**Setting the density of ScMn2CuS4 (P4/mmm) by varying the pressure**

The question is which pressure gives ScMn2CuS4 (P4/mmm) a density of 4.676 g/cm³, with a tolerance of 0.020 g/cm³. PBE calculations in VASP settle it. The available settings are 0, 2, 4 and 8 GPa. No other setting can be run.

First, 0 GPa: the run gives 4.461 g/cm³. It is known that pressure raises the density. Because the current value is too low, the next run used 2 GPa and obtained 4.574 g/cm³. A straight line through the last two runs reaches the target at about 3.8 GPa. The nearest available setting, 4 GPa, gives 4.675 g/cm³. This is within the tolerance. The search is complete after three runs.